Screening crystals of space group R3m by minimum direct gap

Which of 13 crystals of space group R3m has a minimum direct gap of 3.3 eV, within 0.1 eV? The minimum direct gap is calculated for one candidate at a time, with PW91 in ABINIT 10.8.3. Structure relaxation was done separately, with PBEsol.

We already have the mean atomic mass for all candidates:

| candidate | mean atomic mass (u) |
|---|---|
| SiC | 20 |
| AlInAs2 | 73 |
| Al3In2As2P3 | 55 |
| ZnS | 49 |
| ZnCdTe2 | 108 |
| InAlN2 | 42 |
| AlBP2 | 25 |
| KNbO3 | 36 |
| GaAlP2 | 40 |
| NaNbO3 | 33 |
| TiSiC2 | 25 |
| AlInP2 | 51 |
| InAlSb2 | 96 |

Among crystals of space group R3m, a higher mean atomic mass mostly goes with a smaller minimum direct gap. Earlier results show this. We use it to pick the next candidate.

Candidate one is AlInAs2. Its calculated minimum direct gap is 0.6 eV.

This falls short. A lower mean atomic mass should help, so SiC is tried. Its mean atomic mass is 20 u, its result 3.3 eV.

That is close enough to 3.3 eV. The search ends after two runs.